Calculations with PBEsol+D3 in GPAW, one candidate at a time, are used to find which of 14 crystals that contain gallium has a volume per atom of 25.180 Å³, within 0.700 Å³.

For each candidate, the mean atomic mass is known in advance. It is listed here.

```json
[
  {"candidate": "GaIn5Se5S (P3m1)", "mean atomic mass (u)": 89.2},
  {"candidate": "Ga4As3P (Pm)", "mean atomic mass (u)": 66.8},
  {"candidate": "LaGaO3 (cubic perovskite)", "mean atomic mass (u)": 51.3},
  {"candidate": "GaInAs2 (P-4m2)", "mean atomic mass (u)": 83.6},
  {"candidate": "GaAlN2 (Pmn2_1)", "mean atomic mass (u)": 31.2},
  {"candidate": "GaAlP2 (P-4m2)", "mean atomic mass (u)": 39.7},
  {"candidate": "Ga3As2P (I-4m2)", "mean atomic mass (u)": 65.0},
  {"candidate": "GaAlSb2 (P-4m2)", "mean atomic mass (u)": 85.1},
  {"candidate": "Ga4AsPN2 (I-42m)", "mean atomic mass (u)": 51.6},
  {"candidate": "Ga2AsP (P-4m2)", "mean atomic mass (u)": 61.3},
  {"candidate": "AlGaInSb3 (P3m1)", "mean atomic mass (u)": 96.1},
  {"candidate": "GaBP2 (P3m1)", "mean atomic mass (u)": 35.6},
  {"candidate": "GaAlAs2 (P-4m2)", "mean atomic mass (u)": 61.6},
  {"candidate": "GaIn2P3 (Imm2)", "mean atomic mass (u)": 65.4}
]
```

For crystals that contain gallium, earlier results suggest that the volume per atom tends to be larger when the mean atomic mass is higher. We let this guide the search.

For the first candidate, GaIn5Se5S, we obtain a volume per atom of 26.608 Å³. Since the value is too high, we look for a lower mean atomic mass. GaInAs2, at 83.6 u, gives 25.014 Å³. The result fits the target of 25.180 Å³, so this is the crystal we wanted. In all, the search took two runs.